Search among crystals of space group Imm2 that contain phosphorus for a target Debye temperature

The task is to find which of 10 crystals of space group Imm2 that contain phosphorus has a Debye temperature of 289.49 K, to within 8.00 K. The Debye temperature is calculated for one candidate at a time with PET-OMat-S in UPET 0.3.1.

The mean atomic mass of each candidate is already known and is listed below.

| candidate | mean atomic mass (u) |
|---|---|
| Al3SbAsP | 51 |
| Al2InAsP2 | 51 |
| AlGa4AsP4 | 50 |
| In3SbAsP | 95 |
| AlIn2As2P | 73 |
| AlIn4P5 | 64 |
| NbVAsP | 62 |
| B3SbAsP | 43 |
| Ga3SbAsP | 73 |
| Nb3AsP2 | 69 |

Among crystals of space group Imm2 that contain phosphorus, a higher mean atomic mass has generally gone with a lower Debye temperature in earlier results, and the search is steered accordingly.

The first calculation, for Al3SbAsP, yields 363.90 K. Since the value is too high, the search moves to a higher mean atomic mass and takes AlIn4P5 (64 u), which yields 321.39 K. Being too high, this points towards a higher mean atomic mass. The candidate Nb3AsP2, with a mean atomic mass of 69 u, gives 491.36 K. The result for Nb3AsP2 does not follow the trend with mean atomic mass, so the mean atomic mass is clearly not all that counts. Since the value is too high, the search moves to a higher mean atomic mass and takes In3SbAsP (95 u), which yields 222.71 K. Next comes AlIn2As2P, chosen for its lower mean atomic mass of 73 u because the last result was too low, and it yields 286.98 K. The result lies within tolerance of the target of 289.49 K, so the search closes with this crystal.